# Searching crystals of space group Fm-3m that contain oxygen for a target band gap

We calculate the band gap of 9 crystals of space group Fm-3m that contain oxygen with r2SCAN in VASP 6.6.1, one candidate at a time, until one comes within 0.2 eV of 1.3 eV.

Earlier calculations give the formation energy of all candidates, collected in the following table.

| candidate | formation energy (eV/atom) |
|---|---|
| Sr2CoWO6 | -2.6216 |
| Sr2HfGeO6 | -3.1521 |
| Ba2ScRuO6 | -2.8072 |
| BaSrHf2O6 | -3.7334 |
| Ca2ScTaO6 | -3.3929 |
| Sr2ZrHfO6 | -3.6580 |
| Sr2TiGeO6 | -3.0232 |
| Sr2HfSiO6 | -3.4508 |
| Sr2ZrGeO6 | -3.1007 |

Earlier results for crystals of space group Fm-3m that contain oxygen show that those with a higher formation energy mostly have a smaller band gap. This guides which candidate to try next. Our first calculation is for Sr2ZrGeO6, with a result of 4.8 eV. The result is above the target. Next is Sr2CoWO6, whose formation energy is higher at -2.6216 eV/atom, and it comes out at 0.0 eV. The last two results, joined by a straight line, point to a formation energy near -2.7514 eV/atom. Running Ba2ScRuO6, whose formation energy of -2.8072 eV/atom is the nearest among those left, gives 0.7 eV. From the last two results, a linear estimate gives a formation energy of about -2.9663 eV/atom. Sr2TiGeO6, at -3.0232 eV/atom, is the closest remaining candidate, and the calculation gives 3.2 eV. The search ends here without a match. Based on the results so far and the rule that guided the search, the wanted crystal should have a formation energy between -3.0232 eV/atom and -2.8072 eV/atom, but none of the untried candidates falls in that range. The closest result came from Ba2ScRuO6, at 0.7 eV.